Which of these 14 crystals that contain selenium reaches a lattice thermal conductivity at 300 K of 12.9 W/(m K) (within 0.9 W/(m K))? We check one candidate after another with PET-MAD-S 1.6 calculations in UPET 0.3.1. Earlier calculations give the Debye temperature for each candidate:

```
candidate    structure  elastic Debye temperature (K)
ZnGaAgSe3           Cm                         223.35
Zn3Be2SeS4       I-4m2                         424.38
CdHgSeS           Pmm2                         163.61
FeSe2             Pnnm                         459.12
Mg3Zn3Se2S4       P3m1                         313.17
Cu2AgAsSe4       I-42m                         209.05
Mg3SeS2          I-4m2                         325.00
MgZn3Se4         I-42m                         273.95
Zn5Cd2Se7          R3m                         240.94
MgAl2Se4        spinel                         324.02
CuGeAsSe           R3m                         281.33
MgZn3Te2Se2       P3m1                         234.31
Zn3Hg3Se2S4       P3m1                         207.14
MgHgSe2          P-4m2                         182.50
```

Among crystals that contain selenium, a higher Debye temperature has mostly gone together with a higher lattice thermal conductivity at 300 K in earlier results, which helps guide the choice here.

The first candidate is Zn5Cd2Se7, and its lattice thermal conductivity at 300 K comes out as 6.0 W/(m K).

The result is below the target, so we move to a higher Debye temperature and try Mg3Zn3Se2S4, at 313.17 K. It gives 12.4 W/(m K).

The result falls inside the tolerance, so this crystal is the one we were after.